To find the strain along [0001] under uniaxial stress at which the minimum direct gap of BaTiB2O6 (R-3) comes to 2.62 eV, give or take 0.01 eV, I did a series of PBEsol runs in Quantum ESPRESSO. I have 0, +1, +2 and +3 % to choose from when setting up runs, and nothing in between.

The first run, at +1 %, gives 2.65 eV.

The value is above the target. To see which direction lowers it, I ran +3 % next and got 2.73 eV.

By a straight line through the two latest results the target lies at about +0.3 %. At 0 %, the closest available, I get 2.62 eV.

The target of 2.62 eV is met within the tolerance, and the search stops.